### Finding the biaxial strain in the (10-10) plane that gives BaTiSi3O9 (P-6c2) the wanted density

The question is at which biaxial strain in the (10-10) plane the density of BaTiSi3O9 (P-6c2) reaches 3.58 g/cm³, within 0.01 g/cm³. We answer it with rigid-ion Morse calculations in LAMMPS. Runs exist for -1, -0.5, 0, +0.5 and +1 %. Those are the only settings we can pick from.

Our first setting is 0 %, and it gives 3.56 g/cm³. The current value is too low. It is known that stretching a crystal usually lowers its density. Following that, the next setting is -1 %, with a result of 3.60 g/cm³. If we draw a straight line through the last two runs, it reaches the target at about -0.50 %. The nearest setting we can use is -0.5 %, and that gives 3.58 g/cm³. That is within the tolerance, so the search ends here, after three runs.